At which strain along [010] under uniaxial stress does the density of TiW (Cmmm) equal 12.258 g/cm³, within 0.010 g/cm³? The question is answered by PBEsol calculations in VASP 6.6.1. No settings other than -3, -1.5, 0, +1.5 and +3 % are accessible to calculation.

The first run, at 0 %, gives 12.303 g/cm³.

At this stage the result was too high. It is known that stretching a crystal usually lowers its density. Accordingly, the search moved to +1.5 %, where the calculated value was 12.253 g/cm³. This satisfies the tolerance. In total the search comprised two runs.